One at a time, 11 crystals of space group Imm2 are examined with MACE-MPA-0 in MACE to find a crystal whose maximum zone-centre phonon frequency without LO shift comes to 242.4 cm⁻¹, within 20.0 cm⁻¹. Each candidate's mean atomic mass is known from the outset and appears in the table below.

```
candidate	mean atomic mass (u)
CoCu3Ag	71
Zr2Si3O10	28
Ga3In2As5	81
B3P2N	18
CrMo2CN2	47
Si4SnC5	29
MgPb2SeS2	97
Ta3As2P	121
Al3CoCu3	47
AlGaInP3	51
TiMo3N2	61
```

In crystals of space group Imm2, as earlier calculations show, a higher mean atomic mass mostly coincides with a lower maximum zone-centre phonon frequency without LO shift. The search takes this tendency as its guide. Beginning with B3P2N, the maximum zone-centre phonon frequency without LO shift is found to be 613.1 cm⁻¹. Since the value is too high, the next candidate should have a higher mean atomic mass. TiMo3N2, with 61 u, gives 511.9 cm⁻¹. Too high, then. Moving to a higher mean atomic mass leads to MgPb2SeS2 (97 u), for which the calculation returns 230.6 cm⁻¹. This crystal fulfils the requirement, and no further candidates need to be examined.